Among 13 crystals of space group Cm, we look for one whose bulk modulus is 256.1 GPa, allowing 8.0 GPa. Each candidate's bulk modulus is calculated in turn using PET-MAD-S 1.6 in UPET 0.3.1. Earlier calculations provide the mean nearest-neighbour distance for each of the candidates, which we collect in the table below.

| candidate | mean nearest-neighbour distance (Å) |
|---|---|
| Al3AsP2 | 2.385 |
| Mg2Hg2TeSe3 | 2.637 |
| K4AgAuP2 | 2.871 |
| HfSi3Ge2N8 | 1.867 |
| Si2Ge | 2.368 |
| Cu2HgSiSeS3 | 2.258 |
| Ti2WMoO8 | 1.859 |
| TaNbC2 | 2.223 |
| La2Ga3Ir2Sb3 | 2.646 |
| Al5SbAs3P | 2.453 |
| In3BAs2P2 | 2.314 |
| ZnCd5TeSe5 | 2.605 |
| Mg6Te5Se | 2.710 |

To decide which candidate to try, we rely on earlier results for crystals of space group Cm, in which those with a larger mean nearest-neighbour distance mostly have a lower bulk modulus.

Beginning with TaNbC2, we find a bulk modulus of 233.2 GPa. Since the result is below the target, we turn to a crystal with a smaller mean nearest-neighbour distance, namely HfSi3Ge2N8 (1.867 Å). It gives 252.7 GPa. We have therefore found the crystal in question and can stop here.